We want the strain normal to the plane of Ti2C (Fd-3m) to be −0.4 %, give or take 0.1 %. The setting we change is the biaxial strain in the (110) plane. Each run is a PBEsol calculation in VASP. Only a fixed set of settings can be run: -1.6, -0.8, +0.8 and +1.6 %.

We start at −1.6 %. The result is 1.0 %. With the value too high, we look to what we know: a crystal that is stretched in a plane usually gets thinner across it. This points to +0.8 %, which gives −0.4 %. The search ends here, after two runs, since this result meets the target within the tolerance.